# How the strain along [0001] under uniaxial stress controls the mean nearest-neighbour distance of Sc2AlN3 (P-3m1)

Our question concerns Sc2AlN3 (P-3m1): what strain along [0001] under uniaxial stress brings its mean nearest-neighbour distance to 2.1759 Å, give or take 0.0006 Å? To find out, we run SevenNet-0 calculations in SevenNet. Only -1.2, 0, +1.2 and +2.4 % are available as settings for the runs, and any answer must be chosen from among them.

As a starting point we take +2.4 %, and the result is 2.1806 Å.
Since the value is too high and stretching a crystal usually moves its atoms apart, there is no need to test settings on the other side. The next run, at +1.2 %, produces 2.1763 Å.
The result is within the accepted tolerance, so we can stop.